## Matching a wanted surface energy within a set of films with (11-20) faces

Calculations with PET-OMAD-S in UPET 0.3.1 were made one candidate at a time to find which of 16 films with (11-20) faces had a surface energy of 0.74 J/m², with a tolerance of 0.10 J/m².

The mean nearest-neighbour distance of each candidate was known from earlier calculations and is listed in the following table.

| candidate | crystal structure | film | mean nearest-neighbour distance (Å) |
|---|---|---|---|
| ScAlN2(11-20) | P3m1 | 8.3 Å | 1.9014 |
| AlBN2(11-20) | R3m | 4.3 Å | 1.5733 |
| Ga3In2As4P(11-20) | R3m | 6.1 Å | 2.4500 |
| ZrSiC2(11-20) | P3m1 | 6.6 Å | 1.9427 |
| CuAuSnBi(11-20) | P3m1 | 8.7 Å | 2.6542 |
| Zn4SeS3(11-20) | P3m1 | 9.5 Å | 2.2939 |
| Ta2N(11-20) | P-31m | 5.3 Å | 2.0675 |
| Ga2InSbAs2(11-20) | P3m1 | 6.3 Å | 2.5110 |
| Ti4Al2CN(11-20) | P-3m1 | 4.5 Å | 2.1765 |
| MoSiC2(11-20) | R3m | 4.7 Å | 1.8613 |
| Al2Ga2InAs5(11-20) | R3m | 6.1 Å | 2.4642 |
| Ga2In3AsP4(11-20) | R3m | 8.2 Å | 2.4275 |
| CsLiS(11-20) | P6_3/mmc | 6.4 Å | 2.6063 |
| Pb2TeS(11-20) | R-3m | 10.9 Å | 2.8984 |
| InAlN2(11-20) | R3m | 6.6 Å | 1.9016 |
| HfTiCN(11-20) | R3m | 4.7 Å | 2.1129 |

Previous results had indicated that, among films with (11-20) faces, a larger mean nearest-neighbour distance usually meant a lower surface energy, and candidates were chosen with this in view.

A first calculation, for CsLiS(11-20), gave a surface energy of 0.35 J/m².

This was too low, so a crystal with a smaller mean nearest-neighbour distance was taken next: Al2Ga2InAs5(11-20), whose mean nearest-neighbour distance was 2.4642 Å. It gave 0.67 J/m².

This crystal matched the target, and the search was complete after two runs.